Setting the mean nearest-neighbour distance of Li2CuS2 (P-4m2) by biaxial strain in the (001) plane

Using VASP at the PBE level, we searched for the biaxial strain in the (001) plane giving Li2CuS2 (P-4m2) a mean nearest-neighbour distance of 2.3787 Å, within 0.0020 Å. We can carry out calculations at -3, -1.5, 0, +1.5 and +3 %, and at no other settings.

A first calculation at 0 % yields 2.3710 Å.

At this stage the value is too low. Given that stretching a crystal usually moves its atoms apart, the next setting is +1.5 %, at 2.3790 Å.

That is within the tolerance of the target, so the search stops here.

For exactly 2.3787 Å, interpolation between the runs suggests about +1.44 %.